The goal here is to find, among 11 films that contain carbon, one with a band gap of 1.1 eV, within 0.2 eV. Candidates were calculated one after another with r2SCAN+D3(BJ) in the unnamed plane-wave code.

Below, each candidate is listed with its mean nearest-neighbour distance as found in earlier calculations.

```
candidate,crystal structure,film,mean nearest-neighbour distance (Å)
TaC(110),rock salt,14.1 Å,2.174
SiC(100),C2/m,10.0 Å,1.719
Ag2CO3(001),P2_1/m,4.9 Å,1.554
RbSrCO3F(11-20),P-6m2,7.9 Å,1.836
Mg3RuC4(100),Immm,6.8 Å,1.787
CO2(001),P4_12_12,12.7 Å,1.338
TiV2C2(11-20),R-3m,10.3 Å,1.980
HfTaNbC3(010),Imm2,11.2 Å,2.186
CdCN2(11-20),R-3m,12.3 Å,1.492
ZnCN2(110),I-42d,12.4 Å,1.396
TaNbC2(110),P4/mmm,6.7 Å,2.156
```

The choice is guided by earlier results for films that contain carbon. In these, crystals with a larger mean nearest-neighbour distance mostly have a smaller band gap. A first calculation for ZnCN2(110) yields a band gap of 3.5 eV. The result lies above the target. We therefore moved to a larger mean nearest-neighbour distance and tried SiC(100) (1.719 Å), which gives 1.0 eV. This crystal is the one we were looking for, so the search stops here.